We search for the biaxial strain in the (001) plane that brings the density of AlFe7 (I4/mmm) to 7.774 g/cm³. The tolerance is 0.010 g/cm³. All runs use PBEsol in the unnamed code. The settings available for runs are 0, +1.2, +2.4 and +3.6 %, and no others.

The search begins with a run at 0 %, which gives 7.844 g/cm³.

The current value is too high. The next setting follows from physics, because stretching a crystal usually lowers its density. We choose +2.4 %. It yields 7.672 g/cm³.

A linear estimate from the last two runs points to about +1.0 %. We run at +1.2 %, the closest setting available. The result is 7.769 g/cm³.

The tolerance is met, so the search ends. It took three runs in total.